## Finding the biaxial strain in the (110) plane that gives W (bcc) the wanted Fermi velocity

What we want is the biaxial strain in the (110) plane at which W (bcc) has a Fermi velocity of 8.585 ×10⁵ m/s, give or take 0.010 ×10⁵ m/s. To find it, we run r2SCAN calculations in the unnamed plane-wave code. The runs available to us cover 0, +0.75, +1.5 and +2.25 %, and nothing in between.

Starting with +2.25 %, the result is 8.321 ×10⁵ m/s. Look at where we started: an end of the range, and the value was already too low. Only one direction is left, so we go to +1.5 %, which gives 8.405 ×10⁵ m/s. A straight line through the last two runs hits the target at about -0.11 %. The nearest available setting is 0 %, and there we get 8.580 ×10⁵ m/s. Close enough to 8.585 ×10⁵ m/s, and the search ends after three runs.

Now lining up the runs in the order they were made gives the following table.

| strain (%) | mean Fermi velocity (×10⁵ m/s) |
|---|---|
| 2.25 | 8.321 |
| 1.5 | 8.405 |
| 0 | 8.580 |